At which pressure does the lattice parameter c of TiTaCN (R3m) come to 15.22 Å, within 0.01 Å? I tried to answer this with SevenNet-l3i5 calculations in SevenNet. Only the following settings could be computed: 0, 2, 4 and 6 GPa.

My first run, at 4 GPa, gives 15.19 Å. So far the value was too low. It is well established that pressure usually shortens the lattice parameters, so the next setting to try was 2 GPa, and it gave 15.22 Å. That result lies within the tolerance, so two runs were all it took.